Selecting among crystals of space group Pnma by effective hole mass

Among 9 crystals of space group Pnma, the one with an effective hole mass of 0.605 mₑ, within 0.020 mₑ, was sought by calculating one candidate after another with r2SCAN+D3(BJ) in VASP.

Previous calculations supply the band gap for all candidates, listed in the table that follows.

```
candidate  band gap (eV)
SbSCl              1.864
SbSBr              1.963
As2Se3             0.884
SbSeI              1.637
Te2C               0.877
CO2                7.264
BiSeCl             1.971
AsSI               1.562
BiSI               2.125
```

Among crystals of space group Pnma, a larger band gap has mostly gone along with a larger effective hole mass in earlier results, which served as a guide in this search.

1. The search begins with SbSCl, which gives an effective hole mass of 0.691 mₑ.
2. To bring the value down, the search moves to a smaller band gap and takes SbSeI (1.637 eV), which gives 0.849 mₑ.
3. With SbSeI, the value moves away from the target rather than toward it, so the band gap cannot be the whole story. The search therefore continues. Being too high, the result leads to Te2C, a candidate with a smaller band gap of 0.877 eV. Its calculation gives 0.617 mₑ.

This crystal meets the target within the tolerance and ends the search.